Target: an ionisation energy of 5.4 eV, within 0.1 eV, among 11 films that contain oxygen. Each candidate is calculated separately with rSCAN in GPAW. Structures: relaxed with PBEsol prior to the calculations reported here.

Values of the band gap from earlier calculations are given for each candidate in the table below.

```json
[
  {"candidate": "GaInCu2O4(10-10)", "crystal structure": "P-3m1", "film": "8.2 Å", "band gap (eV)": 0.58},
  {"candidate": "Lu2O3(0001)", "crystal structure": "P-3m1", "film": "17.2 Å", "band gap (eV)": 4.35},
  {"candidate": "Al2O3(100)", "crystal structure": "C2/m", "film": "11.5 Å", "band gap (eV)": 5.14},
  {"candidate": "Ga2O3(0001)", "crystal structure": "R-3c", "film": "6.7 Å", "band gap (eV)": 3.84},
  {"candidate": "HfO2(100)", "crystal structure": "P4_2/nmc", "film": "10.7 Å", "band gap (eV)": 4.28},
  {"candidate": "Sc2GaInO6(10-10)", "crystal structure": "P-3m1", "film": "5.8 Å", "band gap (eV)": 1.82},
  {"candidate": "ZnO(001)", "crystal structure": "rock salt", "film": "4.3 Å", "band gap (eV)": 1.33},
  {"candidate": "LiAlO2(001)", "crystal structure": "P4_12_12", "film": "9.4 Å", "band gap (eV)": 4.49},
  {"candidate": "GaInO3(0001)", "crystal structure": "R-3", "film": "18.8 Å", "band gap (eV)": 2.32},
  {"candidate": "TiO2(100)", "crystal structure": "P4_2/mnm", "film": "4.6 Å", "band gap (eV)": 3.72},
  {"candidate": "AlGaO3(100)", "crystal structure": "C2/m", "film": "17.5 Å", "band gap (eV)": 3.90}
]
```

Earlier results for films that contain oxygen show that those with a larger band gap mostly have a higher ionisation energy. This guides the choice of candidates.

The first candidate is HfO2(100). Its ionisation energy comes out as 6.0 eV. This is too high, so a crystal with a smaller band gap is next: TiO2(100), with a band gap of 3.72 eV. It gives 8.5 eV. With TiO2(100), the result moved away from the target instead of toward it. The band gap alone does not decide, and the search is continued. Since the result exceeds the target, the search turns to GaInCu2O4(10-10), whose band gap is smaller, at 0.58 eV. Its result is 5.1 eV. Linear estimate from the last two points: target at a band gap of about 0.86 eV. Closest remaining candidate: ZnO(001), at 1.33 eV. Result: 5.4 eV. This is within the tolerance of the target, so this crystal is the one sought.